# Screening crystals of four elements by mean nearest-neighbour distance

We look for the crystal among 8 crystals of four elements whose mean nearest-neighbour distance is 2.3343 Å, within 0.0200 Å, and calculate the mean nearest-neighbour distance of one candidate at a time with PBE in GPAW.

The known mean atomic mass of the candidates is collected in the following table.

| candidate | structure | mean atomic mass (u) |
|---|---|---|
| Cs2TaNbO6 | Fm-3m | 64 |
| CsRbVF6 | F-43m | 43 |
| Co2Ni2PtSi3 | Pm | 64 |
| InCuSeS | Cc | 72 |
| MgPbTeSe | R3m | 110 |
| K4BiAsO5 | Amm2 | 47 |
| BaSrFeH6 | F-43m | 32 |
| AlInSbAs | Pm | 85 |

Among crystals of four elements, a higher mean atomic mass mostly goes with a larger mean nearest-neighbour distance, as earlier results show. The search uses this to pick candidates. First in line is InCuSeS, with a calculated mean nearest-neighbour distance of 2.4063 Å. The value lies above the target, and Co2Ni2PtSi3, with a lower mean atomic mass of 64 u, comes next. The calculation yields 2.3310 Å. This matches the target of 2.3343 Å, and the search stops after two runs.